Protocol: setting the volume per atom of Ga4TeSe3 (P2/m) through the biaxial strain in the (001) plane

The aim of this experiment is to find the biaxial strain in the (001) plane at which Ga4TeSe3 (P2/m) has a volume per atom of 26.62 Å³, with a tolerance of 0.08 Å³. The runs use r2SCAN+D3(BJ) in VASP. Calculations are available only at the following settings: 0, +1.5, +3 and +4.5 %.

The first run, at 0 %, gives 26.02 Å³. So far the result is too low. It is known that stretching a crystal usually gives it more volume. The search therefore continues with +1.5 %, and the calculation returns 26.60 Å³. With this the target of 26.62 Å³ is met within the tolerance, and the search is complete.